### A crystal with the wanted band gap among crystals that contain germanium

Target: a band gap of 5.34 eV, within 0.20 eV, for one of 12 crystals that contain germanium. Calculations are done one at a time with HSE06 in VASP 6.6.1. Before these calculations, all structures had been relaxed using PBEsol. Candidates with their known mean atomic mass:

| candidate | structure | mean atomic mass (u) |
|---|---|---|
| SiGe5P8 | Pm | 45.64 |
| ZrPtGe | half-Heusler | 119.64 |
| SiGeAs2O | Cc | 53.31 |
| CdGeP2 | R3m | 61.75 |
| TiGeO4 | P6_3mc | 30.75 |
| TiGeSn2O8 | R3m | 40.49 |
| CdCu2GeSe4 | I-42m | 78.50 |
| ZrGeO4 | I4_1/a | 37.98 |
| CaGeH6 | R-3 | 14.84 |
| Sc2GeTe3Se | Imm2 | 89.19 |
| HfGeO4 | Amm2 | 52.52 |
| Mg2SiGeSe6 | R3 | 62.32 |

Earlier results for crystals that contain germanium show that those with a higher mean atomic mass mostly have a smaller band gap. This guides the choice. The first calculation, for TiGeSn2O8, gives 4.31 eV. The result is below target. Next comes TiGeO4, whose mean atomic mass is lower at 30.75 u, and it gives 6.17 eV. On a linear estimate, the required mean atomic mass is about 35.10 u. The nearest remaining crystal, ZrGeO4 (I4_1/a) with 37.98 u, gives 5.79 eV. Stopping here. Between 37.98 u and 40.49 u is where the mean atomic mass of the wanted crystal should be, judging by the results and the search rule, yet every remaining candidate falls outside that range. ZrGeO4 (I4_1/a) came closest, with 5.79 eV. The target was 5.34 eV.